Looking for the pressure that gives LiLaHfTiO6 (F-43m) a minimum direct gap of 2.40 eV (within 0.01 eV). Using PBEsol in SIESTA 5.4.2. Before these runs, all structures were relaxed with PBE. We can compute at 0, 2.5, 5 and 10 GPa and at no other settings.

First run at 2.5 GPa: 2.31 eV. Too low. One run does not show which way to go. Second run at 0 GPa: 2.28 eV. A line through the last two points hits the target near 10.0 GPa. Closest option is 10 GPa. Got 2.39 eV. 2.39 eV at 10 GPa. Close enough to 2.40 eV. Search finished after three runs.